# The biaxial strain in the (001) plane needed for a chosen mean nearest-neighbour distance in WMoO6 (P4/n)

Target: a mean nearest-neighbour distance of 1.8050 Å for WMoO6 (P4/n), with a tolerance of 0.0004 Å. We vary the biaxial strain in the (001) plane and calculate each case with PBEsol in GPAW 26.7.0. The settings we can actually compute are -1.2, 0, +1.2 and +2.4 %, and no others.

The first run, at -1.2 %, gives 1.8016 Å. So far the result is too low. The physics helps here: stretching a crystal usually moves its atoms apart. Following that, we run 0 % and obtain 1.8050 Å. The result matches 1.8050 Å within the tolerance, which ends the search after two runs.